This section asks which biaxial strain in the (111) plane gives ZrCu (CsCl type) a volume per atom of 17.390 Å³, within 0.020 Å³, and answers it with PET-MAD-S 1.6 calculations in UPET. Calculations can be done at -1, 0, +1 and +2 % and at no other setting.

The search begins at 0 %, with a result of 17.245 Å³. It is known that stretching a crystal usually gives it more volume. With the current value too low, the search continues at +2 %, which yields 17.565 Å³. By a linear estimate from the last two runs, the target lies at about +0.9 %. The next run is at +1 %, the nearest available setting, and gives 17.396 Å³. This is within the tolerance, and the search ends.